# Finding a crystal with a target electron affinity among films that contain sulfur

Candidate by candidate, LDA calculations in GPAW 26.7.0 test 9 films that contain sulfur for an electron affinity within 0.1 eV of 3.4 eV. Before these calculations, HSE06 relaxes the crystal structures.

Each candidate's band gap comes from earlier calculations and appears in the table below.

| candidate | crystal structure | film | band gap (eV) |
|---|---|---|---|
| MgS(11-20) | wurtzite | 6.0 Å | 3.0 |
| Bi2SO2(001) | Pnnm | 7.6 Å | 1.6 |
| AgSbS(100) | Pnma | 12.3 Å | 0.3 |
| BeAg2SnS4(100) | I-4 | 14.1 Å | 1.3 |
| Ba2SrS3(010) | Immm | 9.3 Å | 2.0 |
| ZnAlPS(11-20) | R3m | 9.6 Å | 1.8 |
| Sc2TeS2(010) | Immm | 7.6 Å | 1.1 |
| Cu2SiS3(110) | Cmc2_1 | 16.3 Å | 1.4 |
| CdHgS2(100) | Pna2_1 | 3.6 Å | 1.4 |

The search draws on a trend in earlier results for films that contain sulfur. Those with a larger band gap mostly show a smaller electron affinity.

We begin with Ba2SrS3(010), which gives 2.5 eV. Since the value lies below the target, we choose Sc2TeS2(010) for its smaller band gap, 1.1 eV. Its result is 4.6 eV. A linear estimate places the target at a band gap of about 1.6 eV. The candidate nearest to that is Bi2SO2(001), at 1.6 eV, and it gives 3.4 eV. This crystal fits the target, and the search finishes after three runs.